We search for the strain along [100] under uniaxial stress that brings the transverse strain of WMo3O12 (Pm) to −0.5 % ± 0.1 %. All runs use rVV10 in the unnamed plane-wave code. Runs are possible only at -1.5, -0.75, +0.75 and +1.5 %.

First run: −0.75 %, giving 0.2 %. The last result is too high, and a crystal that is stretched in one direction usually shrinks across it. The next setting is +1.5 %. It yields −0.5 %. This is within the tolerance, so the search ends.